This entry searches 10 crystals that contain oxygen for a maximum zone-centre phonon frequency without LO shift of 1079 cm⁻¹ within 20 cm⁻¹, calculating one candidate at a time by PBE+D3(BJ)-ATM in the unnamed code.

From earlier calculations, the candidates have the mean nearest-neighbour distances shown here.

| candidate | mean nearest-neighbour distance (Å) |
|---|---|
| ZrSnO3 (R3m) | 2.070 |
| AlPO4 (I-4) | 1.576 |
| TiO2 (P4_2/mnm) | 1.952 |
| GaPO4 (I-4) | 1.598 |
| BPO4 (I-4) | 1.483 |
| BaSnO3 (cubic perovskite) | 2.248 |
| As2O3 (P-3m1) | 2.138 |
| KSrCO3F (P-6m2) | 1.836 |
| AlGaIn2O6 (P-6m2) | 1.974 |
| Ba2ZrSnO6 (P4/mmm) | 2.252 |

I choose candidates with the help of earlier results for crystals that contain oxygen: in these, the mean nearest-neighbour distance and the maximum zone-centre phonon frequency without LO shift mostly move in opposite directions, so a larger mean nearest-neighbour distance points to a lower maximum zone-centre phonon frequency without LO shift.

I start with AlGaIn2O6 and obtain 710 cm⁻¹.

The result stays under the target, so the next candidate should have a smaller mean nearest-neighbour distance. For GaPO4, with 1.598 Å, I get 1015 cm⁻¹.

Drawing a straight line through the two latest results, I expect the target at a mean nearest-neighbour distance of roughly 1.519 Å. Among those left, BPO4, at 1.483 Å, is nearest, and I obtain 1083 cm⁻¹.

The search is complete after three runs, since this is the crystal sought.